Finding the pressure that gives CaFe2S4 (I4_1/amd) the wanted lattice parameter a

For CaFe2S4 (I4_1/amd) I looked for the pressure that gives a lattice parameter a of 6.135 Å, accepting a deviation of up to 0.030 Å. The calculations were done with PET-OMat-S in UPET. My runs are limited to 0, 3, 6 and 9 GPa.

At 0 GPa the result is 6.702 Å. Status: the value is too high. From physics, pressure usually shortens the lattice parameters. I therefore ran 3 GPa next, which returned 6.448 Å. A straight line through the last two runs reaches the target at about 6.7 GPa. The nearest available setting is 6 GPa, which gives 6.281 Å. From the last two runs, a linear estimate points to about 8.6 GPa, so I chose 9 GPa as the nearest available setting. It gives 6.147 Å. That meets the target within tolerance. I ended the search after four runs.